Goal: a density of 6.56 g/cm³ ± 0.01 g/cm³ for VMnAsP (P3m1), by varying the pressure. Calculations: PBEsol, GPAW. Only the settings 0, 1.5, 3, 4.5 and 6 GPa are available for runs.

Start at 0 GPa, which gives 6.50 g/cm³. The value is too low. Since pressure raises the density, the next setting is 1.5 GPa, which gives 6.57 g/cm³. This is within the tolerance of the target, so the search ends. An interpolation between the runs gives about 1.29 GPa for exactly 6.56 g/cm³.